## WMoSe4 (single layer): setting the band gap by changing the strain along a shortest lattice vector under uniaxial stress

The target is a band gap of 1.617 eV for WMoSe4 (single layer), with a tolerance of 0.008 eV. The strain along a shortest lattice vector under uniaxial stress is varied, and each setting is calculated with GFN1-xTB in tblite. Only the values 0, +0.75, +1.5 and +2.25 % can be sampled in the calculations.

We start at 0 %. The result is 1.642 eV. Run one used the outermost setting, and the value came out too high. The remaining settings are all on one side. The search moved to +1.5 %. This run gave 1.563 eV. The last two runs, joined by a straight line, point to about +0.47 %. At +0.75 %, the nearest available setting, the result is 1.602 eV. No setting meets the target. The settings 0 % and +0.75 % are neighbours, and the target of 1.617 eV lies between their results. Neither result is within the tolerance. The closest is +0.75 %, with 1.602 eV. A straight line between the two results reaches the target at about +0.47 %.